Which of these 12 crystals that contain aluminium has a density of 2.9 g/cm³, within 0.4 g/cm³? We calculate the density one candidate at a time, using PBE in VASP.

The search starts from the known mean atomic mass of each crystal, listed here.

| candidate | mean atomic mass (u) |
|---|---|
| AlAs4 (F-43m) | 65.33 |
| AlP (CsCl type) | 28.98 |
| Hf3AlN4 (Cmmm) | 77.31 |
| Al3As (I4/mmm) | 38.97 |
| NbAl2N3 (P-6m2) | 31.48 |
| AlGa2 (fluorite) | 55.48 |
| Al5P2 (Pmmm) | 28.12 |
| Al6N (Im-3m) | 25.13 |
| AlIn2Sb3 (P3m1) | 103.65 |
| Al2W3 (P-4m2) | 121.10 |
| AlGa2Sb3 (P6/mmm) | 88.62 |
| AlN (Ibam) | 20.49 |

Earlier results on crystals that contain aluminium are used here. In that group, the density is mostly higher where the mean atomic mass is higher.

Al6N is calculated first and gives 2.2 g/cm³. The value falls short. A crystal with a higher mean atomic mass should help. NbAl2N3, at 31.48 u, gives 4.2 g/cm³. A straight line through the last two results puts the target at a mean atomic mass of about 27.35 u. Of those left, Al5P2 comes nearest (28.12 u). It gives 1.9 g/cm³. Too low. Next is a crystal with a higher mean atomic mass: AlP, at 28.98 u. It gives 3.2 g/cm³. This crystal fits the target 2.9 g/cm³. The search ends here, after four runs.